Using PW91 in SIESTA 5.4.2, candidates among 8 films with (11-20) faces are calculated one by one until one has an electron affinity within 0.090 eV of 3.877 eV. All structures come from an earlier relaxation with PBEsol, a different method. Given data: the band gap of every candidate, taken from earlier calculations.

```
candidate           crystal structure    film  band gap (eV)
Sc2O3(11-20)                      R3m  10.2 Å            4.1
Mg2Zn3Se2S3(11-20)                R3m   3.9 Å            3.3
Al2PN(11-20)                     P3m1   6.9 Å            1.6
HgCdSe2(11-20)                   P3m1   4.3 Å            2.1
KNaI2(11-20)                     R-3m   9.4 Å            3.7
Pb5Te2Se2S(11-20)                 R3m   6.6 Å            0.6
Hf2NiPtSn2(11-20)                 R3m   4.4 Å            0.3
AlGa2AsP2(11-20)                 P3m1   7.8 Å            1.2
```

To choose the next candidate, use the trend seen earlier for films with (11-20) faces: those with a larger band gap mostly have a smaller electron affinity.

1. Candidate one, KNaI2(11-20), has an electron affinity of 1.554 eV.
2. The result lies below the target, so Pb5Te2Se2S(11-20), whose band gap is smaller at 0.6 eV, is tried. It gives 3.899 eV.

Here the crystal meets the target of 3.877 eV, and no further candidates need checking.